### Finding a crystal with a specified elastic constant C44 among crystals with the Heusler structure

The search is for a crystal among 13 crystals with the Heusler structure whose elastic constant C44 is 99 GPa within 4 GPa. Calculations with PBEsol in the unnamed plane-wave code are done for one candidate at a time. For each candidate, volume per atom is already known from earlier calculations and is listed here:

| candidate | volume per atom (Å³) |
|---|---|
| Ga2CoCu | 12.187 |
| AlNi2W | 12.508 |
| Al2CoRu | 12.271 |
| ZnNi2Ge | 11.715 |
| Ti2NbPt | 15.505 |
| TaNb2W | 16.961 |
| Ac2ZnGe | 28.152 |
| Ac2ZnHg | 29.901 |
| Ta2ZnMo | 16.099 |
| LiCo2Sn | 12.530 |
| MgNi2Sn | 14.136 |
| AlGaCo2 | 11.332 |
| TmInFe2 | 16.267 |

Since earlier results for crystals with the Heusler structure show that a lower elastic constant C44 is mostly found together with a larger volume per atom, the candidates were chosen accordingly. Starting with TmInFe2, a value of 47 GPa is found. This is too low, so a crystal with a smaller volume per atom is taken next: AlGaCo2, with a volume per atom of 11.332 Å³. It gives 141 GPa. A linear estimate from the last two results places the target near a volume per atom of 13.537 Å³. The closest remaining candidate is MgNi2Sn, at 14.136 Å³, which gives 88 GPa. A straight line through the last two results puts the target at a volume per atom of about 13.554 Å³. Of the remaining candidates, LiCo2Sn comes nearest (12.530 Å³), and it gives 100 GPa. The search therefore stops here, since this is the crystal that was sought.